Target refractive index: a search through crystals that contain oxygen

Which of 10 crystals that contain oxygen reaches a refractive index of 2.293? A deviation of up to 0.030 is accepted. The candidates are calculated one after the other, using PBEsol in Quantum ESPRESSO. The calculations used structures relaxed earlier with PBE.

Known values of the minimum direct gap from earlier calculations are listed for all candidates.

```
candidate  structure  minimum direct gap (eV)
BaTiO3          P4mm                    2.339
BaTiO3          Amm2                    2.894
HfSiO4         F-43m                    4.855
SrTiO3          Amm2                    2.489
SiO2          rutile                    5.020
TiO2          P6_222                    3.396
TiO2        P4_2/mnm                    1.809
ZnBeO2          P3m1                    2.084
TiO2        I4_1/amd                    2.378
KNbO3            R3m                    3.324
```

For crystals that contain oxygen, earlier results link the minimum direct gap to the refractive index. A larger minimum direct gap mostly means a lower refractive index. Candidates are chosen accordingly.

1. The search starts with TiO2 (I4_1/amd). The calculated refractive index is 2.594.
2. The value lies above the target. So the next candidate should have a larger minimum direct gap. KNbO3 is chosen, at 3.324 eV. Its result is 2.276.

The tolerance is met. This crystal is the result of the search.